Our goal is a crystal with a density of 16.59 g/cm³, allowing 0.30 g/cm³ either way. There are 14 crystals of space group R-3m to choose from, and each calculation, done with EAM in LAMMPS 22 Jul 2025, covers one of them. To guide the choice, we use the mean atomic mass, which is known for all candidates:

```
candidate,mean atomic mass (u)
FeNi4Au2,98
AlCo4Ni2Pt,72
Ni3Au2,114
FeAg,82
AgW3,165
Zr2FePt3,137
CoNi3Pd4,83
FeCu,60
Fe5Co4Ni,57
Ta7Ni6,125
W3Mo2,149
FeAu,126
AuPd3,129
Co2Ni2Pd,68
```

Earlier results for crystals of space group R-3m show that those with a higher mean atomic mass mostly have a higher density. We use this to guide the choice.

We start with FeAu, which gives 14.83 g/cm³.

Since the result is too low, W3Mo2 comes next. Its mean atomic mass of 149 u is higher. The calculation gives 15.54 g/cm³.

This is too low, so a crystal with a higher mean atomic mass is chosen next: AgW3, with a mean atomic mass of 165 u. It gives 16.49 g/cm³.

That matches the target of 16.59 g/cm³, so the search ends with this crystal.